In search of the right biaxial strain in the (010) plane: the band gap of MgZn2CdO4 (Pm)

Calculations with WC, performed in GPAW with local orbitals, are used to locate the biaxial strain in the (010) plane at which MgZn2CdO4 (Pm) has a band gap of 0.677 eV, within 0.008 eV. Relaxation of the crystal structures preceded these calculations and was carried out with PBEsol. Within this study, a crystal can be computed at -1, 0, +1 and +2 % only.

The search begins at 0 %, where the result is 0.731 eV. Too high, then, though one run cannot tell which way to adjust. A second run at +2 % produces 0.627 eV. On a linear estimate from the last two runs, the target lies near +1.0 %. The nearest setting on offer is +1 %, with a result of 0.682 eV. The value is acceptably close to 0.677 eV, and no further runs are required.

The following table summarises each of these runs in turn, from the first to the last.

```
strain (%)  band gap (eV)
0                   0.731
2                   0.627
1                   0.682
```